We search 12 crystals of space group P3 for an effective electron mass of 1.56 mₑ. The tolerance is 0.02 mₑ. Candidates are calculated one at a time with PBEsol in VASP 6.6.1.

Previous calculations already give one property for each candidate. That property is the band gap. The table shows it.

| candidate | band gap (eV) |
|---|---|
| SiGeSn2O8 | 2.670 |
| Si3GeO8 | 4.696 |
| SiSn3O8 | 2.275 |
| Na3S2O | 1.103 |
| AlGa4InN6 | 1.754 |
| Li6Si2SnF18 | 5.957 |
| Li2MgPbAsPO8 | 4.243 |
| HfSi2GeO8 | 4.555 |
| MgZnCdHgS4 | 1.046 |
| Mg6TeSeS4 | 2.610 |
| Ba2SrSi6N2O12 | 4.616 |
| SrAlGaGe2O8 | 3.323 |

The trend holds within crystals of space group P3. Earlier results link a larger band gap to a larger effective electron mass in most cases. So the band gap guides the choice.

The search begins with SiGeSn2O8, which gives 0.50 mₑ. Too low. The next choice is Li6Si2SnF18, whose band gap is larger, at 5.957 eV. Its result is 1.55 mₑ. This is the crystal we were looking for. Its result matches the target, 1.56 mₑ.